Screening of crystals that contain lead for a prescribed minimum direct gap

This search determines which of 14 crystals that contain lead reaches a minimum direct gap of 3.8 eV within 0.1 eV. The minimum direct gap is obtained with HSE06 in the unnamed code, for one candidate per run. Atomic positions and cell parameters were taken from a preceding PBEsol relaxation.

The mean atomic mass of each candidate is already known and is listed below.

```
candidate,mean atomic mass (u)
HgPbAsBr (R3m),140.65
Cs2GePbBr6 (Fm-3m),102.51
Li2WPbO6 (P4/m),50.09
MoPbO5 (Amm2),54.73
NbGaPb2O6 (Amm2),67.30
CdPbSeS (R3m),107.66
Pb2SeS (R-3m),131.36
Sn2Pb3Te4Se (I4mm),144.84
BaTi2PbO6 (Fm-3m),53.63
CsRbPb2I6 (Pmn2_1),139.42
MgPbTeSe (R3m),109.52
SrTi2PbO6 (Amm2),48.65
ZrHf2Pb3O9 (P4mm),80.92
Cs2PbS3 (Cmcm),94.87
```

Earlier results for crystals that contain lead show that those with a higher mean atomic mass mostly have a smaller minimum direct gap. This guides the choice of candidates. Candidate 1: Li2WPbO6. Calculated minimum direct gap: 1.5 eV. Since the value falls short of the target, the search moves to a lower mean atomic mass. SrTi2PbO6, at 48.65 u, gives 3.8 eV. This crystal is the one sought, and the search ends.